At what share of Ga replaced by Al does Ga3InSbAs3 (Cm) have a lattice parameter a of 13.9279 Å, within 0.0040 Å? MACE-MPA-0 runs in MACE 0.3.16 are used to find out. The available settings are 0, 33.3, 66.7 and 100 %, and nothing in between can be run.

At 33.3 %, the first result is 13.9988 Å. Too high so far. With a single point the direction is unknown, so 66.7 % is tried next, giving 13.9873 Å. Going the same way, the search continues at 100 %. Result: 13.9301 Å. This lies within the tolerance. Done in three runs.